The volume per atom of Ge2Bi2O7 (Fd-3m) should come to 11.87 Å³, within 0.01 Å³. Calculations in UPET 0.3.1 with PET-OMAD-S+D3(BJ) show at which strain along [001] under uniaxial stress this happens. Runs are possible only at -1.2, 0, +1.2 and +2.4 %.

The first run, at −1.2 %, gives 11.70 Å³. The current result is too low. It is known that stretching a crystal usually gives it more volume. This points to +1.2 %, which gives 11.81 Å³.

A linear estimate places the target at about +2.5 %. Since +2.4 % is the nearest available setting, the next run uses it and gives 11.86 Å³. That is within the tolerance. The search ends after three runs.